# Finding the pressure that gives BaRuO3 (cubic perovskite) the desired density

Calculations with PET-OMat-S in UPET 0.3.1 were used to determine at which pressure the density of BaRuO3 (cubic perovskite) comes to 7.34 g/cm³, within 0.02 g/cm³. Runs are available at 0, 2, 4, 6 and 8 GPa and at no other settings, which means the setting in question can only be one of these.

Starting at 0 GPa, the calculation gives 7.16 g/cm³. It is known that pressure raises the density. With the current value too low, this pointed the search toward 2 GPa, and the run there gave 7.25 g/cm³. A straight line through the last two runs reaches the target at about 4.0 GPa, so the nearest available setting, 4 GPa, is taken next and gives 7.34 g/cm³. Since the value is within the tolerance, the search ends at this run, having used three runs in total.